The aim is to find the share of Al replaced by Ga at which the volume per atom of TiAl3O6 (R3) reaches 9.419 Å³, to within 0.050 Å³. This is answered with PBEsol calculations in Quantum ESPRESSO 7.5. It should be borne in mind that the workflow permits runs at 0, 33.3, 66.7 and 100 % alone.

At 66.7 %, the starting point, the result is 9.694 Å³. That is too high, but which way to go is not yet known from one run. A trial at 33.3 % gives 9.390 Å³. This is within tolerance of the target, so the search ends here. An interpolation between runs places the exact value of 9.419 Å³ at around 36.5 %.